### Crystals that contain scandium: selection by band gap

Calculations with AM05 in VASP, made for one candidate at a time, are used to identify which of 14 crystals that contain scandium has a band gap of 2.802 eV, within 0.100 eV. The crystal structures were relaxed beforehand with PBE. Each candidate's mean atomic mass, known beforehand, is given in the following table.

```
candidate,structure,mean atomic mass (u)
Rb2KScH6,Fm-3m,26
Sc2GeTe4,I-4m2,96
ScRu,CsCl type,73
ScFeGe,P-62m,58
Sc3In2N5,R-3m,43
LiScF4,R-3m,21
ScAlGaN3,P3m1,31
Sc5AlN6,P31m,28
ScInN2,R-3m,47
ScPb2SbO6,Imm2,68
Sc4GaN5,R-3m,32
YSc6InN8,C2/m,37
ScTaO4,P-4m2,48
YScAl2N4,P3m1,30
```

Among crystals that contain scandium, a higher mean atomic mass has mostly gone with a smaller band gap in earlier results. The choice of candidate follows this.

For the first candidate, YSc6InN8, the band gap comes out as 0.348 eV. Because the last result is too low, LiScF4 is chosen next for its lower mean atomic mass, 21 u. It yields 5.932 eV. A linear estimate puts the target at a mean atomic mass of about 30 u. Of the remaining crystals, YScAl2N4 is nearest, at 30 u, and it yields 2.124 eV. The last two results, on a straight line, point to a mean atomic mass near 28 u. Among the candidates not yet calculated, Sc5AlN6 (28 u) lies nearest and gives 0.669 eV. The result for Sc5AlN6 moved away from the target, against the rule of thumb, so the mean atomic mass is not all that determines the outcome. The search continues. Since the result falls short of the target, the next candidate is Rb2KScH6, with a lower mean atomic mass of 26 u. Its result is 2.833 eV. The result matches the target of 2.802 eV within the tolerance, so this is the crystal that was looked for.